From a set of 11 films with (010) faces that contain oxygen, a crystal with an electron affinity of 3.9 eV, within 0.2 eV, is to be found. For this, LDA calculations in VASP 6.6.1 are carried out on one candidate after another. The table below lists the mean nearest-neighbour distance of each candidate, as obtained in earlier calculations.

| candidate | crystal structure | film | mean nearest-neighbour distance (Å) |
|---|---|---|---|
| ScInCu2O4(010) | C2/m | 6.4 Å | 1.8558 |
| TiZnMoO6(010) | Cm | 5.5 Å | 1.8124 |
| SnSiO4(010) | Cmmm | 6.4 Å | 1.8369 |
| ZrHfO4(010) | Pmmn | 7.1 Å | 1.9972 |
| LaYSc2O6(010) | Cm | 5.1 Å | 2.0243 |
| Ta2O5(010) | Cmmm | 6.4 Å | 1.9167 |
| SiO2(010) | Cc | 4.3 Å | 1.6266 |
| Nb2O5(010) | Pmmn | 12.8 Å | 1.8683 |
| Li2CuO2(010) | Immm | 3.6 Å | 1.8431 |
| HfSiO4(010) | Cmmm | 12.9 Å | 1.8343 |
| ZrO2(010) | P2_1/c | 10.4 Å | 2.0263 |

Earlier results show a trend for films with (010) faces that contain oxygen: those with a larger mean nearest-neighbour distance mostly have a smaller electron affinity. Candidates are chosen with this in mind.

1. The search starts with LaYSc2O6(010), for which the calculation gives 1.8 eV.
2. This is below the target, so a crystal with a smaller mean nearest-neighbour distance is taken next. The choice is Nb2O5(010), whose mean nearest-neighbour distance is 1.8683 Å, and it gives 5.0 eV.
3. On a linear estimate from the last two results, the target corresponds to a mean nearest-neighbour distance of about 1.9219 Å. The nearest remaining candidate is Ta2O5(010), with 1.9167 Å. It gives 4.1 eV.

The target is met by Ta2O5(010), with 4.1 eV, after three runs.